My target is a density of states near the Fermi level of 0.413 states/eV per atom for NbTe (NiAs type), with a tolerance of 0.005 states/eV per atom. I vary the biaxial strain in the (11-20) plane and calculate each setting with r2SCAN in GPAW 26.7.0. I have set up calculations at -1, 0, +1 and +2 % only. Settings between these values are not possible.

I started at +1 %, which gives 0.464 states/eV per atom. The value is too high so far. With only one point the direction is unknown, so next I calculated at 0 % and got 0.435 states/eV per atom. A straight line through the last two runs reaches the target at about -0.8 %. The nearest available setting is -1 %, which gives 0.416 states/eV per atom. With that, the target of 0.413 states/eV per atom is met within the tolerance, after three runs in total.

The following table gathers the runs discussed above, listed in the sequence in which I performed them.

| strain (%) | DOS within 0.2 eV of the Fermi level (states/eV per atom) |
|---|---|
| 1 | 0.464 |
| 0 | 0.435 |
| -1 | 0.416 |